**Locating a wanted band gap among crystals of space group I-42m**

This entry identifies which of 10 crystals of space group I-42m has a band gap of 0.71 eV, within 0.06 eV. It calculates the band gap for one candidate at a time with WC in GPAW 26.7.0. The geometries rest on a prior relaxation with PBEsol, a different method from the one used for the values.

The candidates and their known mean atomic masses are as follows.

```
candidate	mean atomic mass (u)
Zr3GeO8	39.52
BaSrTa2N2O4	67.89
ZrHf3S8	73.60
Ga4Sb2AsP	78.54
Hf3SnS8	75.89
AlGa2InP4	50.64
Hf3TiS8	69.98
CdCu2SiTe4	97.25
CdCu2PbTe4	119.64
B4Sb2AsP	49.08
```

Among crystals of space group I-42m, a higher mean atomic mass mostly goes with a smaller band gap, according to earlier results. The search uses this to choose candidates.

The first result, for Ga4Sb2AsP, is 0.00 eV.

The result falls short of the target. The search moves to a lower mean atomic mass and takes BaSrTa2N2O4 (67.89 u), which gives 0.42 eV.

Since the value lies below the target, the search picks B4Sb2AsP, whose mean atomic mass of 49.08 u is lower. It gives 0.71 eV.

The crystal therefore fits the target, which ends the search.